How the pressure sets the volume per atom of SrSiO3 (cubic perovskite)

The question is simple: for which pressure does the volume per atom of SrSiO3 (cubic perovskite) come to 9.59 Å³, within a margin of 0.03 Å³? Calculations with r2SCAN in the unnamed plane-wave code supply the answer. The choice is limited, as the calculations can be carried out only at 0, 5, 10 and 15 GPa.

The opening run is made at 0 GPa and returns 9.79 Å³.

At this point the value is too high. It is well established that pressure lowers the volume per atom, so 5 GPa is the sensible next step. It gives 9.59 Å³. Close enough to the target of 9.59 Å³, that result ends the search.